This page records a search for the biaxial strain in the (11-20) plane that brings the density of Bi (R-3m) to 9.56 g/cm³ (tolerance 0.02 g/cm³), using r2SCAN as implemented in the unnamed plane-wave code. The setting may take the values -1.6, -0.8, 0, +0.8 and +1.6 % and no others.

Starting at +0.8 %, the calculation returns 9.36 g/cm³. The result up to this point is too low. Given that stretching a crystal usually lowers its density, the setting 0 % is taken next, and it gives 9.46 g/cm³.

From a linear estimate based on the last two runs, about -0.80 % is expected to give the target. The calculation is therefore run at -0.8 % and returns 9.55 g/cm³. The result is within the tolerance, so no further runs are needed. The search required three runs in total.